# Target minimum direct gap for Cs2HgCl4 (P2_1): search over biaxial strain in the (010) plane

Goal: a minimum direct gap of 2.96 eV for Cs2HgCl4 (P2_1), within 0.01 eV, by varying the biaxial strain in the (010) plane. All runs use PBEsol in VASP. Calculations can be run at -1.6, -0.8, 0, +0.8 and +1.6 % and at no other settings.

The first run, at 0 %, gives 2.93 eV.

The result lies below the target, and a single run gives no direction. The run at −1.6 % gives 3.00 eV.

The last two runs give a linear estimate of about −0.69 %, so the next run is at −0.8 %, the nearest available setting. It gives 2.96 eV.

With this result inside the tolerance, the search for 2.96 eV is complete.